We want the biaxial strain in the (001) plane that brings the minimum direct gap of Rb2InAgCl6 (Fm-3m) to 0.639 eV, give or take 0.006 eV. Calculations with PBEsol, run in VASP, are used to find it. The set-up allows -1.5, -1, -0.5 and 0 % only, so any answer has to come from one of these.

Starting at 0 %, the result is 0.764 eV. As the opening run used the end-most setting and the result was too high, the search can only go one way from here. -0.5 % gave 0.718 eV. By a linear estimate the target sits at about -1.36 %, so the next run is at the nearest available setting, -1.5 %. Result: 0.636 eV. Inside the tolerance, so no further runs are needed. Three runs in all.